Calculations with PET-OMat-S in UPET seek the biaxial strain in the (001) plane at which the volume per atom of SiO2 (Ima2) equals 18.817 Å³, within 0.030 Å³. The possible settings are 0, +0.5, +1 and +1.5 %. Values between them were not calculated.

The search starts at 0 %. This gives 18.416 Å³. The last result was too low. In general, stretching a crystal usually gives it more volume. This led to +0.5 % as the next setting, with a result of 18.622 Å³.

The last two runs define a straight line. It meets the target at about +0.97 %. The next run is at +1 %, the nearest setting. The result is 18.824 Å³. The value is within the tolerance of the target, so the search stopped.